What biaxial strain in the (0001) plane gives In4Te2SeS (P3m1) a mean nearest-neighbour distance of 2.681 Å, within 0.001 Å? LDA calculations in CP2K provide the answer. Calculations are available only at -3, -2, -1 and 0 %.

At 0 %, the first run gives 2.688 Å.
The value so far is too high. Since stretching a crystal usually moves its atoms apart, the next setting is -1 %, which gives 2.681 Å.
The result is within the tolerance, and no further run is needed.